Search for the biaxial strain in the (001) plane that gives Fe3Co7 (Amm2) the wanted volume per atom

Here the question is at what biaxial strain in the (001) plane the volume per atom of Fe3Co7 (Amm2) comes to 11.25 Å³ within 0.03 Å³, and it is answered by SevenNet-0 calculations run in SevenNet 0.13.0. At -2, -1, 0, +1 and +2 %, and at no other setting, runs could be performed.

A value of 10.99 Å³ is obtained in the first run, at 0 %.
So far the result is too low, and stretching a crystal usually gives it more volume. The search therefore moves to +2 %, where the value is 11.24 Å³.
With this value inside the tolerance, the search is complete.